At which biaxial strain in the (001) plane does the density of LaAlO3 (Imma) reach 6.408 g/cm³, within 0.020 g/cm³? This is determined by calculations with PBEsol in CP2K. No settings other than 0, +1.2, +2.4 and +3.6 % were considered in the calculations.

First, a run at +1.2 % is performed, giving 6.367 g/cm³. The next run used 0 %, which gave 6.482 g/cm³. This setting was chosen on the side indicated by physics, since stretching a crystal usually lowers its density and the preceding value was too low. No setting met the tolerance. The target 6.408 g/cm³ lies between the results for the neighbouring settings 0 % and +1.2 %, but neither result falls within the tolerance. The closest result, 6.367 g/cm³, was obtained with +1.2 %. A linear interpolation between the two results reaches the target at about +0.8 %.